## Which of the films with (100) faces has the wanted ionisation energy

Question: which of 11 films with (100) faces has an ionisation energy of 6.02 eV, within 0.07 eV? We calculate the ionisation energy one candidate at a time, using PBEsol in Quantum ESPRESSO. We already have mean nearest-neighbour distances for all candidates from earlier calculations. They are listed below.

| candidate | crystal structure | film | mean nearest-neighbour distance (Å) |
|---|---|---|---|
| Hg5SeS4(100) | I-4m2 | 6.3 Å | 2.51 |
| Sb2PClO(100) | P4/nmm | 7.8 Å | 2.39 |
| Al2B3N5(100) | C2 | 9.4 Å | 1.57 |
| TiO2(100) | rutile | 4.6 Å | 1.81 |
| In2O3(100) | Pbcn | 15.9 Å | 2.11 |
| BaIF(100) | P4/nmm | 9.2 Å | 2.87 |
| GaIn2As3(100) | I-4m2 | 4.2 Å | 2.51 |
| ZrHfSe4(100) | I-4m2 | 10.5 Å | 2.54 |
| KCdSb(100) | P4/nmm | 4.8 Å | 3.03 |
| BaPbO3(100) | I4/mcm | 9.0 Å | 2.22 |
| Cs2S3(100) | Cmc2_1 | 11.4 Å | 2.59 |

In earlier results for films with (100) faces, candidates whose mean nearest-neighbour distance is larger mostly have an ionisation energy that is lower. We rely on this when choosing.

1. For Hg5SeS4(100), the first candidate, we get 5.42 eV.
2. Since the value is too low, we look for a smaller mean nearest-neighbour distance. BaPbO3(100) has 2.22 Å. It gives 5.98 eV.

This crystal meets the target of 6.02 eV within the tolerance. We stop here, after two runs.